# Setting the volume per atom of Ta2ReMoS8 (Cm) through the choice of biaxial strain in the (100) plane

We want the biaxial strain in the (100) plane at which Ta2ReMoS8 (Cm) has a volume per atom of 18.385 Å³, to within 0.050 Å³. The runs use PBE+D3(BJ) in VASP 6.6.1. The available settings are -1.2, 0, +1.2 and +2.4 %. There are no runs at any other setting.

At 0 %, the result is 17.737 Å³. Current value: too low. The physics says that stretching a crystal usually gives it more volume, so the next setting is +1.2 %, and it yields 18.069 Å³. On a straight line through the last two results, the target sits at about +2.3 %. At +2.4 %, the nearest setting, we get 18.409 Å³. That meets the target of 18.385 Å³ within the tolerance, which ends the search.